Volume per atom of Al2GaP3 (P3m1) versus biaxial strain in the (11-20) plane: search for a target value

We search for the biaxial strain in the (11-20) plane that brings the volume per atom of Al2GaP3 (P3m1) to 20.201 Å³, within 0.020 Å³, using PET-OMAD-S calculations in UPET 0.3.1. Only the settings -1.5, -1, -0.5 and 0 % are accessible to the calculations.

The run at 0 % comes first and gives 20.346 Å³. The value so far is too high. Since stretching a crystal usually gives it more volume, the next setting is -0.5 %, which gives 20.211 Å³. The result is within tolerance, which ends the search after two runs.